Calculations with PET-OMAD-S in UPET were used to find, among 14 crystals that contain oxygen, one whose density is 2.9 g/cm³, within 0.2 g/cm³. One candidate was calculated at a time.

Known values of the mean atomic mass for all candidates are listed below.

```
candidate          mean atomic mass (u)
Li8ZrO6 (R-3)                     16.18
MgZn7O8 (P3m1)                    38.12
TaO2F (P4/mmm)                    57.99
HfWH2O6 (R-3)                     46.03
WMoO5 (Cmcm)                      51.40
BaNa2MgPNO8 (P3)                  27.18
ScAgO2 (P6_3/mmc)                 46.21
Cs3TaO8 (I-42m)                   58.97
Nb2PbO6 (R3)                      54.33
SrRuO3 (Cmcm)                     47.34
YAuO2 (P6_3/mmc)                  79.47
LuNbO4 (P2/c)                     55.31
ZrSiO4 (I4_1/a)                   30.55
LiO (C2/m)                        11.47
```

Among crystals that contain oxygen, earlier results indicate that the density is mostly higher where the mean atomic mass is higher. This served as a guide in the search.

A value of 5.3 g/cm³ was obtained for Cs3TaO8, the first candidate. Too high a result was obtained, and the next candidate, MgZn7O8, was picked for its lower mean atomic mass of 38.12 u. Its result is 5.4 g/cm³. For MgZn7O8, the result went the wrong way, which shows that the mean atomic mass does not decide everything. The search was continued from there. To bring the result down, LiO was taken next, as its mean atomic mass of 11.47 u is lower. It gave 2.2 g/cm³. The last two results, joined by a straight line, reach the target at a mean atomic mass of about 17.30 u. The candidate nearest to this, Li8ZrO6 (16.18 u), gave 3.0 g/cm³. This lies within the tolerance, and the search was stopped after four runs, with this crystal as the result.